Calculations with PBEsol, performed in Quantum ESPRESSO, are used to find the share of S replaced by Se that brings the lattice parameter a of Na2S (antifluorite) to 6.50 Å within 0.01 Å. Only the settings 0, 25, 50, 75 and 100 % could be sampled in the runs.

The first calculation, at 75 %, gives 6.71 Å. With the value too high and the direction of change not yet known, a second setting, 50 %, is tried. This gives 6.65 Å. The previous step went in the right direction but not far enough. The next calculation is therefore performed further on, at 0 %, and gives 6.51 Å. This result meets the target within the tolerance. The search was accordingly concluded, three runs having been made in all.